Calculations with r2SCAN+D4 in the unnamed plane-wave code are used to determine the thickness of a film with (11-20) faces at which Cd2PCl (R3m) attains a minimum direct gap of 2.68 eV, to within 0.08 eV. Only the settings 4.3, 6.5, 8.6 and 10.8 Å are open to calculation, which means that the value in question has to be located within this fixed set.

The first run, at 10.8 Å, gives 1.15 eV. Since the first run used a boundary setting and fell short of the target, there was no choice about the direction in which to proceed. The following run, with 8.6 Å, gave 1.30 eV.

The change was in the right direction but fell short, and a run at 6.5 Å, further along, gives 1.70 eV. The last step went the right way but not far enough, so the next run goes further, to 4.3 Å. It gives 2.70 eV. The result falls within the tolerance of the target, and the search is complete after four runs.